# On the pressure required for a given change in volume per atom of YAlO3 (R32)

At what pressure does the change in volume per atom of YAlO3 (R32) reach -1.0 %, to within 0.2 %? This question is addressed here by calculations with MACE-MPA-0 in MACE. The set of settings at which calculations were possible is limited to 2, 4, 6 and 8 GPa.

The search begins at 6 GPa, where the value obtained is -3.2 %.

This falls below the target. A second calculation, at 4 GPa, is needed to determine the direction of change, and it gives -2.2 %.

A straight line through the last two results reaches the target at about 1.6 GPa. The nearest available setting is 2 GPa, which gives -1.1 %.

The target is thus reached within the tolerance, and the search ends here.